**Finding the biaxial strain in the (0001) plane at which AlGaO3 (R-3) reaches a given density**

AlGaO3 (R-3): which biaxial strain in the (0001) plane gives a density of 5.33 g/cm³, to within 0.02 g/cm³? Calculations with PET-OMat-S in UPET 0.3.1 should answer this. The available settings are -3, -1.5, 0, +1.5 and +3 %. No runs are possible between or beyond them.

First run at 0 %: 5.11 g/cm³. -1.5 % next, because the value is too low and stretching a crystal usually lowers its density. Result: 5.21 g/cm³. Drawing a straight line through the last two points puts the target near -3.3 %. The closest setting on offer is -3 %. Result: 5.33 g/cm³. This is close enough to 5.33 g/cm³, so the search ends here, after three runs.